Search over the biaxial strain in the (100) plane for ZrPtSe2S2 (C2/m), target density 6.79 g/cm³, tolerance 0.01 g/cm³. Method PBE+D3(BJ), program GPAW 26.7.0. Settings that can be run are limited to -1, -0.5, 0, +0.5 and +1 %.

Initial setting -0.5 %. Result: 6.76 g/cm³.

With the value too low, -1 % is taken next, since stretching a crystal usually lowers its density. Obtained: 6.80 g/cm³. The target was 6.79 g/cm³, and this result is within tolerance. Done.